Which of 10 films with (110) faces that contain arsenic has a minimum direct gap of 0.5 eV, within 0.1 eV? The minimum direct gap is calculated with PBE in Quantum ESPRESSO 7.5, one candidate at a time. The mean nearest-neighbour distance of each candidate, taken from earlier calculations, is listed below.

```
candidate      crystal structure                     film  mean nearest-neighbour distance (Å)
Ga2SbAs(110)                   –   9 Å, As at the surface                               2.5627
Al3SbAs2(110)                  –  12 Å, Sb at the surface                               2.4887
AlAs(110)            zinc blende                    6.1 Å                               2.4666
Al3As2P(110)                   –   12 Å, P at the surface                               2.4187
Cd2As2O7(110)               C2/m                   11.1 Å                               1.8249
InAs(110)            zinc blende                    6.6 Å                               2.6692
In2AsP(110)                    –   8 Å, As at the surface                               2.5751
In2SbAs(110)                   –   9 Å, As at the surface                               2.7439
In2BiAs(110)                   –  10 Å, As at the surface                               2.7771
Ga2AsP(110)               Pmc2_1                    6.9 Å                               2.3624
```

The selection was guided by earlier results for films with (110) faces that contain arsenic, according to which those with a larger mean nearest-neighbour distance mostly have a smaller minimum direct gap.

For Al3SbAs2(110), taken first, the minimum direct gap is found to be 1.0 eV. To bring the value down, In2SbAs(110) is calculated (mean nearest-neighbour distance 2.7439 Å, larger): 0.6 eV. The crystal sought is therefore this one. No further candidates were examined.